### Finding the pressure that gives HC4NCl (P-1) a chosen lattice parameter c

Using r2SCAN+D3(BJ)-ATM in the unnamed plane-wave code, we search for the pressure at which the lattice parameter c of HC4NCl (P-1) comes to 9.15 Å, allowing a deviation of 0.07 Å. The calculations cover only the settings 0, 2, 4 and 6 GPa.

At 0 GPa, the starting point, the calculation yields 10.51 Å. So far the value is too high. Given that pressure usually shortens the lattice parameters, the search turns to 4 GPa, where the calculation yields 9.35 Å.

The last change points the right way without reaching the target, so we push on to 6 GPa. There we find 9.13 Å. The value falls within the tolerance, which concludes the search. To reach exactly 9.15 Å, interpolation between the runs suggests about 5.82 GPa.

The table that follows records each of these runs, arranged in the order in which they took place.

```
pressure (GPa)	c (Å)
0	10.51
4	9.35
6	9.13
```